The question was which of 13 films that contain yttrium had a surface energy of 1.316 J/m², within 0.060 J/m². The surface energy was calculated with MACE-MPA-0 in MACE, one candidate at a time. The table below lists the mean nearest-neighbour distance of the candidates, taken from earlier calculations.

\begin{tabular}{lrrr}
\hline
candidate & crystal structure & film & mean nearest-neighbour distance (Å) \\
\hline
YTe(11-20) & NiAs type & 8.5 Å & 3.0325 \\
Y2ScNbO7(010) & Cm & 9.6 Å & 1.9758 \\
Y2BiO2(101) & I4/mmm & 3.7 Å & 2.3640 \\
LaYS3(11-20) & P3m1 & 6.7 Å & 2.6629 \\
BaY2NiO5(100) & Immm & 7.5 Å & 2.1980 \\
Y2ScAlO6(11-20) & R-3 & 8.2 Å & 1.9833 \\
Y2Si3N4O3(100) & P-42\_1m & 11.5 Å & 1.7668 \\
YAgSi(10-10) & P-62m & 12.0 Å & 2.7755 \\
YInN2(001) & I4\_1/amd & 9.4 Å & 2.3231 \\
YBi(001) & rock salt & 12.7 Å & 3.1189 \\
Y2Sc3N5(100) & C2/m & 4.7 Å & 2.1122 \\
Y2HfO5(001) & Cmcm & 16.1 Å & 2.1172 \\
Y2HfGeO7(010) & Cm & 13.9 Å & 1.9249 \\
\hline
\end{tabular}

In choosing among the candidates, use was made of earlier results for films that contain yttrium: those with a larger mean nearest-neighbour distance had mostly shown a lower surface energy. A first calculation, for YInN2(001), gave a surface energy of 0.927 J/m². Since the result was too low, the search moved to Y2Sc3N5(100), a crystal with a smaller mean nearest-neighbour distance of 2.1122 Å. Its value was 2.595 J/m². A straight line through the two most recent results met the target at a mean nearest-neighbour distance of about 2.2739 Å. Since BaY2NiO5(100) came nearest with 2.1980 Å, it was taken next and gave 1.179 J/m². By a linear estimate through the last two results, the target lay at a mean nearest-neighbour distance of about 2.1897 Å. Of those not yet calculated, Y2HfO5(001), at 2.1172 Å, came closest. It gave 1.321 J/m². It was thus the crystal that had been looked for, with a result matching the target of 1.316 J/m².